The goal is a volume per atom of 28.062 Å³, within 0.800 Å³, among 12 crystals that contain hydrogen. Each candidate is calculated in turn, using PET-MAD-S 1.6 in UPET. Below, every candidate appears with its known mean atomic mass.

| candidate | structure | mean atomic mass (u) |
|---|---|---|
| MgCdH3F | Amm2 | 26.5 |
| CdHF | half-Heusler | 44.1 |
| LiAgH3 | R3c | 23.6 |
| NaLi2AgH8N4 | C2 | 13.1 |
| In2H2Cl3F | Fmmm | 44.6 |
| V2H | C222 | 34.3 |
| Na4LiH5 | I4/mmm | 10.4 |
| AlH2F | P4/mmm | 12.0 |
| KHBr2 | I4/mcm | 50.0 |
| Cs2HBr | P4/mmm | 86.7 |
| Ba2HI2F | P-4m2 | 91.4 |
| Li4HN | I4_1/a | 7.1 |

Guiding the search is a trend seen earlier in crystals that contain hydrogen, whose members with a higher mean atomic mass mostly show a larger volume per atom.

First up is NaLi2AgH8N4: 9.815 Å³. Since the result falls short, the next pick has a higher mean atomic mass: Cs2HBr at 86.7 u, yielding 34.830 Å³. Above target, so we choose a lower mean atomic mass. KHBr2 (50.0 u) gives 27.706 Å³. The search is therefore over: this crystal meets 28.062 Å³.